For AlGa3As3P (Cm), the biaxial strain in the (010) plane is sought at which the minimum direct gap equals 0.67 eV within a tolerance of 0.02 eV. The minimum direct gap is calculated with PBEsol using VASP 6.6.1. Calculations are available only at 0, +0.8, +1.6 and +2.4 %.

The first run, at +2.4 %, gives 0.53 eV. A value that is too low at the very edge of the range leaves only one direction open. Accordingly, +1.6 % is tried next, with a result of 0.66 eV. This lies within the tolerance, and no further runs are required.